To find where the band gap of La2LuAlO6 (C2/m) equals 3.633 eV within 0.007 eV, we vary the strain along [001] under uniaxial stress and calculate each setting with LDA in VASP 6.6.1. We compute this quantity only at -1.6, -0.8, 0, +0.8 and +1.6 %.

Starting at 0 %, we obtain a value of 3.732 eV. This lies above the target, and one point cannot show how the value changes, so a second run follows at +0.8 %. It gives 3.690 eV. A linear estimate from the last two runs puts the target near +1.89 %, so we run at +1.6 %, the closest available setting, and obtain 3.637 eV. This result lies within the tolerance, and the search ends.